Target: a volume per atom of 13.361 Å³, within 0.030 Å³, for Zr4N3 (R3m). Setting varied: biaxial strain in the (0001) plane. Method: LDA in CP2K 2026.2. Calculations are available only at -1.6, -0.8, 0, +0.8 and +1.6 %.

The search starts at 0 %, which gives 13.228 Å³. It is known that stretching a crystal usually gives it more volume. The value so far is too low, so the search continues with +1.6 %, which yields 13.507 Å³. Drawing a straight line through the last two points puts the target near +0.76 %. At +0.8 %, the nearest available setting, the value is 13.368 Å³. This matches the target within the tolerance. The search ends here, after three runs.